**Tuning the volume per atom of CoNiB (Aem2) by biaxial strain in the (100) plane**

I searched for the biaxial strain in the (100) plane that gave CoNiB (Aem2) a volume per atom of 8.390 Å³ within 0.010 Å³, calculating each setting with PBEsol in VASP. Only the settings -1.5, -0.75, 0 and +0.75 % were available for runs, so I could not check anything in between.

The starting point was −1.5 %, and the run there gave 8.253 Å³. The result so far was too low, and stretching a crystal usually gives it more volume. That pointed to −0.75 % as the next setting, which gave 8.322 Å³. The last two runs, joined by a straight line, pointed to about −0.01 %. The closest setting I could use was 0 %, and it gave 8.393 Å³. That was within the tolerance of the target, so the search stopped there.